**Finding a target surface energy in films with (010) faces**

Goal: among 10 films with (010) faces, find one whose surface energy is 0.417 J/m² within 0.100 J/m². Calculations use PET-OMat-S+D3(BJ) in UPET 0.3.1, one crystal at a time.

We already have the mean nearest-neighbour distance of every candidate from earlier calculations. The table shows them.

| candidate | crystal structure | film | mean nearest-neighbour distance (Å) |
|---|---|---|---|
| AlB2AsP2(010) | Imm2 | 5.2 Å | 2.0586 |
| AlB3As2P2(010) | Cm | 8.5 Å | 2.0294 |
| Mg2Zn4Te3S3(010) | Cm | 6.2 Å | 2.3868 |
| Sc3InN4(010) | C2/m | 4.9 Å | 2.1704 |
| Ti2NiPtSi2(010) | Pmc2_1 | 14.5 Å | 2.4065 |
| LiAuTe4(010) | P2/c | 4.4 Å | 2.6233 |
| Si3GeO8(010) | Immm | 9.1 Å | 1.7541 |
| B5P3N2(010) | Imm2 | 14.8 Å | 1.6925 |
| Ga6As5P(010) | Cm | 17.9 Å | 2.4159 |
| ZnSb(010) | Pbca | 7.8 Å | 2.6187 |

For films with (010) faces, those with a larger mean nearest-neighbour distance mostly have a lower surface energy. We use this to choose the next candidate. The search begins with Ti2NiPtSi2(010). The result is 3.021 J/m². Too high. Next is LiAuTe4(010), whose mean nearest-neighbour distance is larger, at 2.6233 Å. The result is 0.394 J/m². This crystal fits, and the search is done after two runs.